Among 9 crystals that contain vanadium, we look for one with an elastic constant C33 of 354.83 GPa, within 20.00 GPa. The elastic constant C33 is calculated with PBEsol in GPAW for one candidate after another. The formation energy of each candidate is known from earlier calculations and is listed below.

```
candidate       formation energy (eV/atom)
VCoNiSi3 (R3m)                      -0.500
TiVC2 (P-4m2)                        0.007
YVAl6 (I4mm)                        -0.277
Ta2VN3 (P-62m)                      -1.279
TaVC2 (P4/mmm)                      -0.528
VB2 (P6/mmm)                        -0.779
V2Al (I4/mmm)                       -0.183
ZrVC2 (P4/mmm)                      -0.510
TaVC (P3m1)                         -0.528
```

Earlier results for crystals that contain vanadium show that those with a higher formation energy mostly have a lower elastic constant C33. We use this to guide the choice. Our first candidate, TaVC, has an elastic constant C33 of 477.93 GPa. Too high, then, and so the next candidate should have a higher formation energy. We take YVAl6 (-0.277 eV/atom) and find 184.02 GPa. The last two results, joined by a straight line, reach the target at a formation energy of roughly -0.423 eV/atom. VCoNiSi3, with -0.500 eV/atom, is the nearest candidate left, and its result is 350.74 GPa. That is close enough to the target of 354.83 GPa, so this crystal is our answer.